Looking through crystals of space group Imma for a set band gap

Here are 8 crystals of space group Imma. We want one whose band gap comes to 0.799 eV, within 0.100 eV. Candidates are calculated one after another with r2SCAN+D3(BJ) in VASP 6.6.1. The crystal structures were relaxed beforehand with r2SCAN.

Each candidate comes with a known mean atomic mass:

| candidate | mean atomic mass (u) |
|---|---|
| Cd2SnO4 | 58.22 |
| SnSeS | 76.58 |
| Mg2SnO4 | 33.05 |
| LaGa2 | 92.79 |
| ZnSnO2 | 54.02 |
| MgAlInO4 | 32.87 |
| KHg2 | 146.76 |
| SrSnO3 | 50.87 |

For crystals of space group Imma, the mean atomic mass and the band gap tend to move in opposite directions. Earlier results show that a higher mean atomic mass mostly means a smaller band gap. The search follows that hint. The search opens with KHg2. Its band gap is 0.000 eV. That is too low, so the next candidate should have a lower mean atomic mass. The choice is LaGa2, whose mean atomic mass is 92.79 u. It gives 0.000 eV. The result is too low. The next pick is SnSeS, with a lower mean atomic mass of 76.58 u. It returns 0.734 eV. The result falls within the tolerance. This is the crystal the search set out to find.